Adjusting share of Cd replaced by Zn to reach a set density for CdO (rock salt)

Calculations with MACE-MPA-0 in MACE 0.3.16 serve to determine the share of Cd replaced by Zn at which CdO (rock salt) reaches a density of 7.861 g/cm³, within 0.060 g/cm³. The accessible settings are limited to 0, 25, 50, 75 and 100 %, and no intermediate values can be run.

A first run at 25 % yields 7.536 g/cm³.

A second run at 75 % is needed, as the value is too low and one point does not show the direction. It gives 6.918 g/cm³.

This moved away from the target, so 0 %, on the other side, is tried next and gives 7.842 g/cm³.

The target of 7.861 g/cm³ is met at 0 %, with 7.842 g/cm³, after three runs.